The aim is to find, among 15 crystals of space group Cmc2_1, a crystal whose Debye temperature is 659.1 K to within 20.0 K. Each candidate is calculated in turn with PET-OMat-S using UPET 0.3.1. The table below lists the mean nearest-neighbour distance for each candidate, taken from earlier calculations.

| candidate | mean nearest-neighbour distance (Å) |
|---|---|
| ZrTi3Si4 | 2.5072 |
| Cu2GeSe2S | 2.3285 |
| Pd3PtGe4 | 2.5138 |
| ScZr2HfN | 2.3848 |
| Ag2GeTe3 | 2.6895 |
| Li2La2Si2Pb | 2.7933 |
| MgZn2Se2S | 2.4243 |
| MgCdHgO3 | 2.0820 |
| Pd3PtSi4 | 2.4471 |
| Al3PN2 | 1.9929 |
| Ag2SnTe3 | 2.7985 |
| MoCS | 1.9022 |
| CsKTe3 | 3.1998 |
| Ag2SiTe3 | 2.6202 |
| Sr2ZnAsP | 2.7448 |

Among crystals of space group Cmc2_1, earlier results indicate that a larger mean nearest-neighbour distance usually goes with a lower Debye temperature. That trend is used to guide the search.

Li2La2Si2Pb was calculated first and gives a Debye temperature of 282.1 K. The value falls short, so the next choice is MgCdHgO3, whose mean nearest-neighbour distance of 2.0820 Å is smaller. Its result is 236.2 K. For MgCdHgO3 the value went the wrong way despite the rule of thumb, which shows that the mean nearest-neighbour distance alone does not decide the outcome. Even so, the search goes on. As the result lies below the target, the search continues with MoCS, where the mean nearest-neighbour distance is smaller at 1.9022 Å, and obtains 654.7 K. This crystal fits the requirement, so no further candidates need to be checked.